Among 12 crystals of space group P3m1, one with a minimum optical phonon frequency of 44.6 cm⁻¹ (within 2.0 cm⁻¹) is sought. Candidates are calculated one after the other with r2SCAN in the unnamed code. Earlier calculations provide bulk modulus for all candidates, as summarised below.

```json
[
  {"candidate": "In3AsP2", "bulk modulus (GPa)": 64.60},
  {"candidate": "Hg3TeSeS", "bulk modulus (GPa)": 47.41},
  {"candidate": "Al4SbAs2P", "bulk modulus (GPa)": 71.88},
  {"candidate": "Cd4TeSe3", "bulk modulus (GPa)": 47.87},
  {"candidate": "Zn3TeS2", "bulk modulus (GPa)": 64.92},
  {"candidate": "Pt2RhIr", "bulk modulus (GPa)": 291.48},
  {"candidate": "CuAgRu", "bulk modulus (GPa)": 178.84},
  {"candidate": "AlGa2In3As6", "bulk modulus (GPa)": 63.74},
  {"candidate": "Mg6TeSe5", "bulk modulus (GPa)": 46.83},
  {"candidate": "Zn4Hg2Te3Se3", "bulk modulus (GPa)": 50.80},
  {"candidate": "CuPdSnSb", "bulk modulus (GPa)": 100.74},
  {"candidate": "SrCdSnH2", "bulk modulus (GPa)": 39.08}
]
```

Since earlier results for crystals of space group P3m1 show that a higher minimum optical phonon frequency is mostly found together with a higher bulk modulus, the candidates were chosen accordingly.

The search begins with AlGa2In3As6. Its minimum optical phonon frequency comes out as 31.2 cm⁻¹. To bring the result up, CuPdSnSb was tried, having a higher bulk modulus of 100.74 GPa. It gives 103.1 cm⁻¹. A straight line through the last two results puts the target at a bulk modulus of about 70.64 GPa. Of the remaining candidates, Al4SbAs2P comes nearest (71.88 GPa), and it gives 51.0 cm⁻¹. A linear estimate from the last two results places the target near a bulk modulus of 68.33 GPa. The closest remaining candidate is Zn3TeS2, at 64.92 GPa, which gives 47.4 cm⁻¹. As the result is above the target, In3AsP2 was chosen next for its lower bulk modulus (64.60 GPa). This gives 44.6 cm⁻¹. The search therefore stops here, since this is the crystal that was sought.